The aim of this experiment is to find the biaxial strain in the (0001) plane at which Li3N (P6/mmm) has a strain normal to the plane of -0.07 %, with a tolerance of 0.02 %. The runs use r2SCAN+D4 in the unnamed code. The possible settings for a run are limited to -2, -1, +1 and +2 %, so the answer has to be found among these values.

We begin at -1 %, which yields 0.08 %. The value so far is too high. Since a crystal that is stretched in a plane usually gets thinner across it, the next run moves to +1 %, which gives -0.08 %.

This value satisfies the tolerance, so the protocol stops at this point. An exact value of -0.07 % would, by interpolation, lie at about +0.88 %.